Searching among crystals of space group Pmm2 that contain antimony for a wanted minimum optical phonon frequency

We search 9 crystals of space group Pmm2 that contain antimony for a minimum optical phonon frequency of 55 cm⁻¹, within 2 cm⁻¹, running PET-OMat-S in UPET 0.3.1 for one candidate at a time.

The candidates and their bulk modulus, as found in earlier calculations, are these:

```json
[
  {"candidate": "Ta3V3Sb2", "bulk modulus (GPa)": 161},
  {"candidate": "Ga2InBSb4", "bulk modulus (GPa)": 50},
  {"candidate": "In4SbP2N", "bulk modulus (GPa)": 56},
  {"candidate": "Ga6Sb5P", "bulk modulus (GPa)": 47},
  {"candidate": "Al4SbPN2", "bulk modulus (GPa)": 104},
  {"candidate": "AlBSbAs", "bulk modulus (GPa)": 75},
  {"candidate": "Al6Sb5P", "bulk modulus (GPa)": 52},
  {"candidate": "In2Ni6BiSb", "bulk modulus (GPa)": 117},
  {"candidate": "In6Sb5P", "bulk modulus (GPa)": 39}
]
```

Among crystals of space group Pmm2 that contain antimony, a higher bulk modulus has mostly gone with a higher minimum optical phonon frequency in earlier results, and this guides which candidate we try.

Candidate one: Ta3V3Sb2. Result: 86 cm⁻¹. The value is above the target. A lower bulk modulus is therefore sought, and In2Ni6BiSb (117 GPa) is calculated next, giving 55 cm⁻¹. The value is within the tolerance, so the search ends with this crystal after two runs.